One candidate at a time, PBE+D3(BJ) calculations in VASP 6.6.1 give the mean nearest-neighbour distance of 8 crystals of space group Amm2 that contain nitrogen, until one reaches 2.0340 Å within 0.0200 Å.

Each candidate's mean atomic mass is already available, as listed here.

```
candidate,mean atomic mass (u)
Al2B4SbN5,24.08
InB5N6,21.08
B6PN5,13.82
GaB5As2N4,27.47
InAlN2,42.45
Al3Ga3Sb2N4,49.14
Al2B4AsN5,20.18
ScAl2BN4,20.72
```

Previous work on crystals of space group Amm2 that contain nitrogen shows that their mean atomic masses and mean nearest-neighbour distances mostly increase together, which guides the selection. Starting with Al3Ga3Sb2N4, we obtain a mean nearest-neighbour distance of 2.0600 Å. The result is above the target. We turn to GaB5As2N4, whose mean atomic mass is lower at 27.47 u, and obtain 1.5759 Å. Since the value falls short of the target, InAlN2 follows, with a higher mean atomic mass of 42.45 u. It yields 1.9037 Å. No crystal meeting the condition was found in three runs. Taken together with the guiding rule, the results narrow the wanted mean atomic mass to the interval between 42.45 u and 49.14 u. The untried candidates all lie outside it, so the search ends. The closest value obtained was 2.0600 Å, for Al3Ga3Sb2N4.